For HfC (rock salt), we search for the pressure that yields a density of 13.047 g/cm³ within 0.040 g/cm³, running r2SCAN calculations in the unnamed code. We restrict the runs to 0, 4, 8 and 16 GPa, and no intermediate settings are computed.

We begin at 0 GPa and obtain 12.661 g/cm³. The value so far is too low. Since pressure raises the density, the search moves to 8 GPa, which gives 13.057 g/cm³. The value now falls within the tolerance, which ends the search after two runs.